At which pressure does W2MoSi6 (C222) reach a mean nearest-neighbour distance of 2.5302 Å, within 0.0020 Å? This is answered with MACE-MPA-0 calculations in MACE. Only the settings 0, 4, 8, 12 and 16 GPa are available for calculation.

At 0 GPa, the first run yields 2.5463 Å. The search has so far given a value that is too high. We used the fact that pressure usually brings the atoms closer together to choose the next setting. That setting is 8 GPa. The result is 2.5253 Å. The target is bracketed by the runs at 0 GPa and 8 GPa. The run at 4 GPa yields 2.5356 Å. Between 4 GPa and 8 GPa there is no further setting to try. The results for these two settings enclose the target of 2.5302 Å. Neither is close enough to it. The best available choice is 8 GPa, which gives 2.5253 Å. A linear estimate puts the target at about 6.1 GPa.

The table below lists all runs described above in the order in which they were made.

| pressure (GPa) | mean nearest-neighbour distance (Å) |
|---|---|
| 0 | 2.5463 |
| 8 | 2.5253 |
| 4 | 2.5356 |